# Searching among crystals that contain selenium for a target effective electron mass

The question in this part is which of 13 crystals that contain selenium has an effective electron mass of 0.310 mₑ, within 0.020 mₑ, where the effective electron mass is calculated for one candidate at a time with PBEsol+D3 in GPAW 26.7.0. For the structures, I used geometries that had been relaxed earlier with r2SCAN+D3(BJ).

The minimum direct gap of each candidate is already known from earlier calculations and is listed in the table below.

| candidate | structure | minimum direct gap (eV) |
|---|---|---|
| Ga4Se3S | Cm | 1.05 |
| Al4Se3S | P3m1 | 2.02 |
| Ga4In4Se7S | P3m1 | 0.47 |
| Al2TeSe | P-6m2 | 1.08 |
| Sn3Se5S | Cm | 0.74 |
| GaSe | P-6m2 | 0.89 |
| BiSbTeSe2 | R3m | 0.51 |
| BiSeBr | Pnma | 1.55 |
| In4SeS3 | P1 | 1.46 |
| Ga7InSe7S | P3m1 | 0.81 |
| InSe | P-6m2 | 0.30 |
| HgPbSe2 | R3m | 0.78 |
| Ga4Se3S | P3m1 | 0.89 |

Earlier results for crystals that contain selenium show that those with a larger minimum direct gap mostly also have a larger effective electron mass, and this trend was used to guide the choice of candidates.

Starting with Ga4Se3S (P3m1), the effective electron mass comes out as 0.155 mₑ.

The value is below the target, so the search moves to a candidate with a larger minimum direct gap. This is In4SeS3, whose minimum direct gap is 1.46 eV, and it gives 0.279 mₑ.

A straight line through the last two results puts the target at a minimum direct gap of about 1.60 eV. Of the remaining candidates, BiSeBr comes closest with 1.55 eV, and it gives 0.298 mₑ.

As this falls within the allowed deviation from 0.310 mₑ, this crystal is the one that was sought, and the search stopped here.